Calculations with VASP 6.6.1 at the LDA level were used to find the biaxial strain in the (001) plane for which the density of Ni4B3 (C2/c) lies within 0.020 g/cm³ of 7.763 g/cm³. Only a fixed set of settings could be run, namely -2, -1, 0, +1 and +2 %.

The first run, at +2 %, gave 7.688 g/cm³.

It is known that stretching a crystal usually lowers its density. Because the current value was too low, this pointed to 0 % as the next setting, and the run there gave 7.846 g/cm³.

A straight line through the last two runs reaches the target at about +1.1 %. The nearest available setting is +1 %, and it gave 7.765 g/cm³.

With this value inside the tolerance, I ended the search, having made three runs.